The question is which strain along [001] under uniaxial stress brings the uniaxial stress of CsSnI3 (cubic perovskite) to -0.441 GPa, within 0.080 GPa. Calculations with PBEsol in GPAW answer it. The set of possible settings is limited to -2, -1, +1 and +2 %.

The first run, at +1 %, gives 0.418 GPa. The value so far is too high. It is known that more stretching needs more tensile stress. This points to -2 %. The run there gave -0.845 GPa. A straight line through the last two results points to roughly -1.0 %. The next run uses -1 %, the nearest setting. It yields -0.465 GPa. This is close enough to -0.441 GPa. The search is complete.

Run log, in order of execution:

| strain (%) | uniaxial stress (GPa) |
|---|---|
| 1 | 0.418 |
| -2 | -0.845 |
| -1 | -0.465 |